### Finding the biaxial strain in the (0001) plane that gives BP (P-6m2) the wanted volume per atom

For BP (P-6m2), I look for the biaxial strain in the (0001) plane that brings the volume per atom to 15.5 Å³, with a tolerance of 0.1 Å³. Each run is an LDA calculation in SIESTA. The settings at which I am able to carry out runs are -2, -1, 0, +1 and +2 %.

I begin at 0 %, which gives 15.2 Å³.

My result is too low at this point. Since stretching a crystal usually gives it more volume, the next setting should be +1 %. It gives 15.5 Å³.

That meets the tolerance, and the search is complete.